The pressure at which C (diamond) reaches a chosen volume per atom

We look for the pressure that brings the volume per atom of C (diamond) to 5.57 Å³, allowing a deviation of 0.01 Å³. Each run uses PBEsol in VASP 6.6.1. Calculations can only be carried out at the following settings: 0, 4, 8 and 12 GPa.

We start at 0 GPa. The result is 5.62 Å³. It is known that pressure lowers the volume per atom. Since the value so far is too high, this points the search toward 4 GPa, and that setting gives 5.58 Å³. This is within the tolerance of the target, so the search ends here.